The aim here is to find at which share of Ga replaced by Al the volume per atom of Ga3InO6 (R3) comes to 10.146 Å³, within 0.040 Å³. I answer this with LDA calculations in VASP. Calculations can be carried out only at the following settings: 0, 33.3, 66.7 and 100 %.

The initial calculation at 100 % resulted in 9.257 Å³.

My first run, at an end of the range of settings, fell short of the target. With every remaining setting on one side of it, I continued with 66.7 % and obtained 9.472 Å³.

This step went the right way but fell short, so the next run used 0 %. It gave 10.141 Å³.

With this value inside the tolerance, I stopped the search after three runs in total.